Calculations with PBE+D3(BJ) in VASP are used to locate the biaxial strain in the (001) plane at which NbW3SeS7 (Pm) has a volume per atom of 18.2 Å³, within 0.1 Å³. Calculations are available only at -2, -1, 0, +1 and +2 %.

Beginning at -2 %, the calculation returns 17.3 Å³. It is known that stretching a crystal usually gives it more volume. Given a result that is too low, the search continued with 0 %, which gave 17.9 Å³. A straight line through the previous two results crosses the target at about +1.0 %. Taking the nearest available setting, +1 %, yields 18.2 Å³. The search ends at +1 % with a value of 18.2 Å³, which lies within the tolerance.